Calculations with SevenNet-l3i5 in SevenNet are used to identify which of 11 crystals of space group R-3 reaches a shear modulus of 25.01 GPa, within 2.00 GPa. The candidates are treated one at a time.

For each candidate, the mean nearest-neighbour distance is already known from previous calculations:

| candidate | mean nearest-neighbour distance (Å) |
|---|---|
| ZnIn2SiO6 | 1.9121 |
| TeSeO6 | 1.8525 |
| HfZnIn2O6 | 2.1115 |
| La2TiSnO6 | 2.1130 |
| Lu2ScAlO6 | 1.9991 |
| ZnIn2GeO6 | 1.9911 |
| La2SnPbO6 | 2.2048 |
| Ti2MnCdO6 | 1.9515 |
| La3Pd2 | 3.0082 |
| ZnIn2SnO6 | 2.1139 |
| La2AlGaO6 | 2.0360 |

In crystals of space group R-3, as earlier calculations show, a larger mean nearest-neighbour distance mostly coincides with a lower shear modulus. The search takes this tendency as its guide.

For Ti2MnCdO6, the first crystal examined, the result is 48.50 GPa. The result exceeds the target, and the search turns to a larger mean nearest-neighbour distance. The choice is La2SnPbO6, at 2.2048 Å, which yields 37.91 GPa. The last result lies above the target, which points to a crystal with a larger mean nearest-neighbour distance. La3Pd2, at 3.0082 Å, produces 3.64 GPa. The results gathered so far, read alongside the guiding rule, place the mean nearest-neighbour distance of the sought crystal somewhere between 2.2048 Å and 3.0082 Å. No untested candidate sits within those bounds, and so the search ends here. The closest value came from La2SnPbO6, with 37.91 GPa.